The question now is at which biaxial strain in the (001) plane the minimum optical phonon frequency of LuH2 (fluorite) reaches 1027.4 cm⁻¹, to within 2.0 cm⁻¹. I answer it with PBEsol calculations in VASP. Keep in mind that the only settings I am able to compute are -3, -2, -1 and 0 %.

To start, I take -3 % and get 1037.3 cm⁻¹.

My first run used a setting at one end of the range, and the value came out too high. That leaves settings on one side only, so I try -2 % next, which gives 1026.1 cm⁻¹.

That is within the tolerance, so I stop here.